The task here is to find the strain along [110] under uniaxial stress that brings the volume per atom of Co2Cu2SbAs (P4mm) to 14.67 Å³, with a tolerance of 0.01 Å³. The answer comes from calculations with PBE using VASP. Calculations are available only at the following settings: -0.75, 0, +0.75 and +1.5 %.

We start at 0 % and obtain 14.57 Å³. The value so far is too low. Since stretching a crystal usually gives it more volume, the next setting should lie on the side this indicates, so we try +0.75 %. It gives 14.62 Å³. A straight line through the last two runs reaches the target at about +1.50 %. The nearest available setting is +1.5 %, which gives 14.67 Å³. This is within the tolerance of the target, so the search ends here.